# Finding a crystal with a given minimum direct gap among crystals of three elements

Among 10 crystals of three elements, we looked for a crystal whose minimum direct gap came to 6.049 eV, to within 0.200 eV, running HSE06@PBE in GPAW for one candidate at a time. Before any of this, the crystal structures had been relaxed with r2SCAN.

What we knew going in was the mean atomic mass of each candidate, shown below.

| candidate | mean atomic mass (u) |
|---|---|
| GaHO2 (P2_13) | 25.68 |
| KNaTe (Pnma) | 63.23 |
| LuAl3O6 (R3) | 35.19 |
| Ge3N2O3 (Cmc2_1) | 36.74 |
| Al2SbAs (P3m1) | 62.66 |
| Al6AsN5 (Cm) | 25.57 |
| Ag2SO4 (Fddd) | 44.54 |
| MgZnO2 (P-6m2) | 30.42 |
| BeSiN2 (Pca2_1) | 16.28 |
| GaInO3 (R3c) | 46.51 |

For crystals of three elements, earlier results suggested that when the mean atomic mass was higher, the minimum direct gap was mostly smaller. That steered the choice. First up was Al2SbAs. Its minimum direct gap was 1.068 eV. Since the result was below the target, we moved to a lower mean atomic mass and took BeSiN2 (16.28 u), which gave 6.138 eV. That matched the target of 6.049 eV, and the search ended after two runs.